**A screen of crystals that contain hafnium for a chosen density**

The task was to find a crystal with a density of 7.6 g/cm³, within 0.3 g/cm³, among 10 crystals that contain hafnium. Calculations used r2SCAN in VASP, one crystal after another.

The table below lists the known mean atomic mass of each candidate.

| candidate | structure | mean atomic mass (u) |
|---|---|---|
| ZrHfSe4 | Cmmm | 97.6 |
| HfNbN2 | P-6m2 | 74.9 |
| HfSi4GeN8 | Pm | 34.0 |
| HfTiV2O8 | Pm | 38.0 |
| ZrHf2GeO8 | C2/m | 54.1 |
| HfSiSn2O8 | Immm | 47.7 |
| HfZnSb | half-Heusler | 121.9 |
| ZrHf3O8 | P-43m | 62.9 |
| ZrHfSi2O8 | Imm2 | 37.8 |
| Hf2TaN | Cmmm | 138.0 |

The choice followed earlier results for crystals that contain hafnium. In these, the density was mostly higher where the mean atomic mass was higher.

The search began with HfSi4GeN8, which gave 4.8 g/cm³. The result was below the target. We chose ZrHf3O8, whose mean atomic mass was higher at 62.9 u. It gave 9.6 g/cm³. Fitting a straight line to the last two results gave a mean atomic mass of about 50.9 u. The next run was on HfSiSn2O8, with 47.7 u. The value was 7.1 g/cm³. A straight line through the last two results put the target at a mean atomic mass of about 50.7 u. Of the crystals left, ZrHf2GeO8 came nearest, with 54.1 u. It gave 7.7 g/cm³. This crystal met the target of 7.6 g/cm³. The search ended.